Determination of the pressure at which NiRuSi2 (P4/mmm) attains a specified density

For NiRuSi2 (P4/mmm), the pressure is to be found at which the density equals 7.79 g/cm³ within 0.01 g/cm³. Runs are made with PBEsol in Quantum ESPRESSO 7.5. No settings other than 0, 1.5, 3 and 6 GPa are available for runs.

At 1.5 GPa, a value of 7.74 g/cm³ is obtained. The current value being too low, the next setting is taken on the side indicated by the fact that pressure raises the density. At 3 GPa, 7.79 g/cm³ is found. The target of 7.79 g/cm³ is thus reached within the tolerance, and the search ends here.